Runs with PBEsol in VASP are used to find the strain along [100] under uniaxial stress at which CdH2O2 (Cm) has a transverse strain of 0.4 %, to within 0.1 %. Calculations are available only at the following settings: -2, -1, +1 and +2 %.

The search begins at -2 %, which gives 0.7 %. The next run uses +1 % and gives -0.4 %. This choice follows from the value so far being too high, since a crystal that is stretched in one direction usually shrinks across it. The last two runs, joined by a straight line, point to about -1.2 %. The nearest setting that can be used is -1 %, giving 0.4 %. As this falls within the tolerance, the search is complete.